Tuning the density of LaYO3 (P3m1) through the biaxial strain in the (0001) plane

The density of LaYO3 (P3m1) depends on the biaxial strain in the (0001) plane. We look for the biaxial strain in the (0001) plane that gives 6.02 g/cm³, within 0.01 g/cm³. For this we run PET-OMat-S calculations in UPET. Only a fixed set of settings is available. These are -1.2, 0, +1.2 and +2.4 %.

The first setting tried is +2.4 %. It yields 5.91 g/cm³. So far the result is too low. Since stretching a crystal usually lowers its density, we move to 0 %. The result is 6.02 g/cm³. The tolerance is met. The search took two runs in total.